For Bi2TeSeS (R3m), the question is which biaxial strain in the (0001) plane gives an in-plane stress of -0.899 GPa, within 0.080 GPa. Calculations with PBE+D3(BJ), run in CP2K 2026.2, are used to answer it. The runs were limited to -1, -0.5, +0.5 and +1 %, and any answer has to be chosen from among these settings.

We begin at +0.5 %, where the calculation gives 0.405 GPa. Because more stretching needs more tensile stress, a result that is too high tells us which side to search on. The next run uses -0.5 % and gives -0.436 GPa.

Drawing a straight line through the last two points gives about -1.05 % for the target. The nearest setting we can use is -1 %. It gives -0.877 GPa. The value is within the tolerance, which completes the search after three runs.